Using VASP with PBEsol, runs at several settings were made to find the share of S replaced by Te at which the density of Mg2HgSeS2 (P3m1) is 5.10 g/cm³, within 0.02 g/cm³. Only the settings 0, 12.5, 50, 87.5 and 100 % were available for the runs.

I started with a run at 0 %, which gives 4.41 g/cm³. A value below the target was obtained in the first run, which used a setting at one end of the range. The search is therefore continued on the one remaining side, with 12.5 %. The result is 4.54 g/cm³. From a linear estimate based on the last two runs, the target should be reached at about 66 %. Running at the nearest available setting, 50 %, gives 4.84 g/cm³. A linear estimate from the last two runs puts the target near 82 %, so I chose the nearest available setting, 87.5 %, where the result is 5.06 g/cm³. The last two runs give a straight line that meets the target at roughly 94 %, and the run at the closest available setting, 100 %, gives 5.10 g/cm³. Since this result lies within the tolerance, the search was complete after five runs.